For NbWO4 (Cmmm), we want the biaxial strain in the (001) plane that gives a mean nearest-neighbour distance of 2.056 Å within 0.003 Å. Calculations with rev-vdW-DF2 in VASP 6.6.1 settle this. The set of possible settings is limited to 0, +1.5, +3 and +4.5 %.

The search begins with a run at 0 %, which gives 2.004 Å. The value so far is too low. Since stretching a crystal usually moves its atoms apart, the next run uses +1.5 %, which gives 2.020 Å. From the last two runs, a linear estimate places the target at about +4.9 %. At +4.5 %, the nearest available setting, we obtain 2.056 Å. This is within the tolerance, so the search ends here.